For Si7Ge3C4 (R3m), I searched for the pressure that gives a lattice parameter a of 2.968 Å within 0.004 Å, using LDA in CP2K. There are no runs outside 0, 1.5, 3 and 6 GPa, so intermediate settings cannot be checked.

Starting at 6 GPa gives 2.958 Å. The last value is too low, and pressure usually shortens the lattice parameters. The next setting is therefore 3 GPa, with a result of 2.980 Å. Result: no match. The neighbouring settings 3 GPa and 6 GPa straddle 2.968 Å, and neither is within the tolerance. 6 GPa is nearest, at 2.958 Å, and a linear estimate between them places the target at about 4.6 GPa.